The question was at which strain along [001] under uniaxial stress the density of TiMoSi2 (P2_1/m) would reach 5.91 g/cm³, within 0.01 g/cm³, and we answered it with PBEsol calculations in VASP. Only the settings -3.6, -2.4, -1.2 and 0 % are admissible for the calculations.

We started at 0 % and got 5.85 g/cm³.

At this point the value was too low. We knew that stretching a crystal usually lowers its density, so we moved to -2.4 %, which gave 5.91 g/cm³.

That landed within the tolerance, which ended the search.